To identify which of 10 crystals that contain molybdenum has a maximum zone-centre phonon frequency without LO shift of 206 cm⁻¹ within 10 cm⁻¹, we compute the maximum zone-centre phonon frequency without LO shift of individual candidates sequentially with PET-OMat-S in UPET 0.3.1.

The table below lists the previously known mean atomic mass of each candidate.

| candidate | structure | mean atomic mass (u) |
|---|---|---|
| TaW2Mo | Cmm2 | 161.1 |
| Ag2Pt2WMo3 | Pmm2 | 134.7 |
| WMo2C3 | P-6m2 | 68.6 |
| PtWMo2 | P4/mmm | 142.7 |
| Mn3AuIrMo3 | Pm | 105.2 |
| WMo3N4 | C2/m | 66.0 |
| NiCuRuMo | F-43m | 79.8 |
| AlCo6Mo | P4/mmm | 59.6 |
| CoMo3 | Pm-3n | 86.7 |
| IrMoSiGe | Pmm2 | 97.2 |

Among crystals that contain molybdenum, previous calculations indicate that a higher mean atomic mass generally accompanies a lower maximum zone-centre phonon frequency without LO shift, and the selection is made accordingly.

The search starts with AlCo6Mo, which gives 337 cm⁻¹.

The value lies above the target. The next candidate, CoMo3, has a higher mean atomic mass of 86.7 u and gives 290 cm⁻¹.

A linear estimate places the target at a mean atomic mass of about 135.1 u. Among the candidates still available, Ag2Pt2WMo3 (134.7 u) lies nearest and returns 228 cm⁻¹.

Drawing a straight line through the last two points, the target corresponds to a mean atomic mass near 151.7 u. Of those left, PtWMo2 is closest at 142.7 u, and its result is 212 cm⁻¹.

Accordingly, this is the crystal in question, and the search ends here.